# Tuning the lattice parameter a of LiF (rock salt) by share of Li replaced by Na

Using VASP with PBEsol, I determine at which share of Li replaced by Na the lattice parameter a of LiF (rock salt) is 4.53 Å, to within 0.03 Å. I can run the calculations only at the following settings: 0, 12.5, 62.5, 75 and 100 %.

At 100 %, the first calculation yields 4.63 Å. I began at the extreme setting of the range. That result was above the target, which leaves only the settings on one side. With 62.5 % I get 4.44 Å.

From a straight line through the last two results, I expect the target near 80 %. At 75 %, the nearest setting I can use, the result is 4.52 Å. With this the target is met, and I close the search after three runs.